Adjusting uniaxial strain along z to reach a target band gap in BAs (zinc blende)

The aim is to find the uniaxial strain along z that brings the band gap of BAs (zinc blende) to 1.30 eV, within a tolerance of 0.01 eV. The calculations are carried out with r2SCAN in the unnamed code. It should be recorded that runs were possible at 0, +0.5, +1, +1.5, +2, +2.5 and +3 % and at no other settings.

Starting at +1.5 %, the calculation yielded 1.28 eV. The value falls short of the target, and one run alone does not indicate the direction. A second run at 0 % gave 1.38 eV. According to a linear estimate based on the last two runs, the target lies at about +1.20 %. The nearest possible setting is +1 %, and it gave 1.31 eV. The target is thus met within the tolerance, and the search concludes.